Which of 12 crystals of space group R-3 has a density of 5.772 g/cm³, within 0.080 g/cm³? To answer this, the candidates are calculated one at a time with r2SCAN in GPAW.

The candidates and their known values of mean atomic mass are shown below.

\begin{tabular}{lr}
\hline
candidate & mean atomic mass (u) \\
\hline
ZnGeO3 & 37 \\
ScInO3 & 42 \\
ZnCdC2O6 & 30 \\
NiSnO3 & 45 \\
ZnSiO3 & 28 \\
BaSnF6 & 46 \\
SrSnB2O6 & 32 \\
LiBiF6 & 41 \\
TlMo6Se8 & 94 \\
Sr3WO6 & 54 \\
Ge & 73 \\
ZnSnO3 & 46 \\
\hline
\end{tabular}

Earlier work on crystals of space group R-3 gives a rule. A higher mean atomic mass mostly means a higher density. The search follows this rule.

1. First, TlMo6Se8 is calculated. The result is 7.038 g/cm³.
2. The value is too high. So the search moves to a lower mean atomic mass. The next candidate is Ge (73 u), which gives 5.770 g/cm³.

So this crystal meets the target of 5.772 g/cm³. The search stops.